**Selection of crystals that contain selenium by minimum direct gap**

Which of 11 crystals that contain selenium has a minimum direct gap of 1.541 eV, within 0.200 eV? The minimum direct gap is calculated for one candidate at a time with evGW0@r2SCAN in VASP. Structural relaxation preceded the calculations and was done with r2SCAN+rVV10. The table lists the known mean atomic mass of every candidate.

| candidate | structure | mean atomic mass (u) |
|---|---|---|
| Se2C | Pna2_1 | 56.65 |
| Se2C | Pnma | 56.65 |
| Ge2TeSe | Pmn2_1 | 87.96 |
| WSe2 | P6_3/mmc | 113.93 |
| Se2C | Pa-3 | 56.65 |
| Ge2Bi2Se5 | P-3m1 | 106.45 |
| Ge4Te3Se | Pm | 94.04 |
| Pb3Te2Se | P-3m1 | 159.30 |
| Ge4Te3Se | Pmc2_1 | 94.04 |
| Se2C | rutile | 56.65 |
| Ge3Te2Se | P3m1 | 92.01 |

Earlier results for crystals that contain selenium show that those with a higher mean atomic mass mostly have a smaller minimum direct gap, which guides the choice of candidates. Se2C (Pa-3) is taken first and gives 4.798 eV. To lower the result, WSe2, with a higher mean atomic mass of 113.93 u, is calculated next: 2.024 eV. The value is too high. Pb3Te2Se is calculated next, because its mean atomic mass of 159.30 u is higher. The result is 1.076 eV. No untried candidate has a mean atomic mass between 113.93 u and 159.30 u, the interval in which the sought crystal is expected to lie according to the results so far and the rule guiding the search. The search therefore closed with Pb3Te2Se as the closest case, at 1.076 eV.